**The share of Al replaced by In required for a chosen lattice parameter a in Al4GaSb5 (Imm2)**

Target: a lattice parameter a of 4.458 Å for Al4GaSb5 (Imm2), give or take 0.010 Å. The setting to find is the share of Al replaced by In. Calculations are done with PBE+D4 in CP2K. The available settings are 0, 25, 50, 75 and 100 %. There are no runs at any other setting.

The first run is at 100 % and gives 4.579 Å.

Too high at an extreme setting means the search can only move one way. The next run uses 75 % and returns 4.518 Å.

On a straight line through the last two results, the target sits at about 50 %. At 50 %, the nearest setting, we get 4.460 Å.

That is close enough to 4.458 Å, within the tolerance, so the search ends after three runs.